Calculations with PET-OMAD-S in UPET 0.3.1 are used to find the biaxial strain in the (10-10) plane that gives Ru (hcp) an in-plane stress of 8.8 GPa, with a tolerance of 1.0 GPa. Runs are available at -1.5, -0.75, +0.75 and +1.5 % and at no intermediate or further settings.

The first calculation is done at −0.75 % and gives −5.4 GPa. It is known that more stretching needs more tensile stress. With the current value too low, this points to +0.75 % as the next setting. The run gave 4.8 GPa. Drawing a straight line through the last two points puts the target near +1.34 %. The run at +1.5 %, the nearest available setting, gives 9.4 GPa. This is within the tolerance, so the search ends after three runs.